Which of 10 crystals of four elements comes to an elastic constant C33 of 318.6 GPa, within 10.0 GPa? Calculations with MACE-MPA-0 in MACE 0.3.16, made one candidate at a time, answer this. Earlier calculations give the mean nearest-neighbour distance for every candidate, as shown below.

| candidate | mean nearest-neighbour distance (Å) |
|---|---|
| Ba2LaSbO6 (R-3) | 2.219 |
| TiAl2BiO6 (R3) | 1.964 |
| MgPbSeS (P3m1) | 2.615 |
| NbRuCN (P3m1) | 2.098 |
| CaCdHg6S8 (P-42m) | 2.602 |
| LaInTeO (R3m) | 2.671 |
| TaNb2MoP4 (P-6m2) | 2.488 |
| AlInSbN (R3m) | 2.170 |
| Cr3Fe3Ni2N2 (P-4m2) | 2.024 |
| MgZn2CdSe4 (P3m1) | 2.537 |

The choice was guided by earlier results for crystals of four elements, in which a larger mean nearest-neighbour distance mostly came with a lower elastic constant C33.

A first calculation for TaNb2MoP4 gave 424.0 GPa.

To bring the value down, I chose LaInTeO, whose mean nearest-neighbour distance is larger at 2.671 Å. Its result was 77.6 GPa.

I estimated the required mean nearest-neighbour distance at about 2.544 Å with a straight line through the last two points. MgZn2CdSe4, at 2.537 Å, was the closest match left and gave 90.9 GPa.

The search produced no crystal with the desired property. The closest value, 424.0 GPa, was obtained for TaNb2MoP4. According to the computed results and the selection rule, a suitable crystal should have a mean nearest-neighbour distance between 2.488 Å and 2.537 Å, but none of the candidates still untried has a mean nearest-neighbour distance in that range.